**Search of crystals of space group Cm for a specified value of Young's modulus**

Calculations with rVV10 in the unnamed code are carried out on 9 crystals of space group Cm, one at a time, to find one with a Young's modulus of 79.80 GPa, within 1.00 GPa. The table below lists the previously calculated volume per atom for each of the candidates.

| candidate | volume per atom (Å³) |
|---|---|
| Sc3BiTe2Se4 | 27.981 |
| GeSnPb6Se8 | 31.462 |
| NbMoS4 | 19.104 |
| Ga4SeS3 | 23.171 |
| Ge3Sn5Te4 | 34.397 |
| W4Te5Se3 | 24.748 |
| BiSb2AsS6 | 25.308 |
| Ga4TeSe2S | 26.304 |
| W2Te3Se | 25.376 |

In earlier results for crystals of space group Cm, those with a larger volume per atom have mostly shown a lower Young's modulus. The search makes use of this relation when selecting candidates.

Starting with GeSnPb6Se8, the result obtained is 34.35 GPa. Being below the target, this result points to a crystal with a smaller volume per atom. NbMoS4, whose volume per atom is 19.104 Å³, gives 80.46 GPa. This is the crystal that was sought, and the search concludes here.